# Finding the biaxial strain in the (001) plane that gives GaAs (zinc blende) a chosen maximum zone-centre phonon frequency without LO shift

In this example we search for a value of the biaxial strain in the (001) plane. At that value, the maximum zone-centre phonon frequency without LO shift of GaAs (zinc blende) should be 265 cm⁻¹, give or take 1 cm⁻¹. We use PBE in GPAW 26.7.0 for every run. Only the following settings can be chosen for a run: -3, -2, -1 and 0 %.

The first run is at 0 %. It gives 257 cm⁻¹. A result that is too low at the outermost setting leaves only one direction open. The subsequent run therefore used -1 %, for which the value was 261 cm⁻¹.

The last two runs define a straight line. That line hits the target near -2.0 %. We run at -2 %, the nearest setting, and obtain 265 cm⁻¹. We have hit the target within the tolerance. The search is over.